A crystal is sought among 15 crystals that contain nickel whose density lies within 0.20 g/cm³ of 4.00 g/cm³. The candidates are calculated in turn with rev-vdW-DF2, run in VASP 6.6.1.

The following table gives the known mean atomic mass of every candidate.

```
candidate            mean atomic mass (u)
Co3Ni3Pt2 (P4mm)                    92.88
NiBrCl (R3m)                        58.02
NiCl2 (R-3m)                        43.20
Ni2P2Te3S3 (Cm)                     65.83
Ni2SbTe2 (P6_3/mmc)                 98.87
NiSnCl2O2 (Pmm2)                    46.72
Al5Ni4Pt (P4/mmm)                   56.48
MgNiSn2H6 (Amm2)                    32.65
MnNi2SnS6 (Cm)                      48.34
Nb3Ni3Si2GeSn (Pm)                  70.23
V2NiO6 (C2/m)                       28.51
CoNi2BrCl5 (Cm)                     48.16
NiRuSn8 (I-4c2)                    110.94
NiBN2 (P-6m2)                       24.38
Ni5AuSn6 (R-3)                     100.22
```

The choice is guided by a trend seen in earlier results for crystals that contain nickel: where the mean atomic mass is higher, the density is mostly higher. The calculation for Al5Ni4Pt, the first candidate, gives a density of 7.53 g/cm³. The result is above the target. The next candidate should have a lower mean atomic mass, and V2NiO6 (mean atomic mass 28.51 u) gives 3.93 g/cm³. This crystal is the one sought, and the search ends.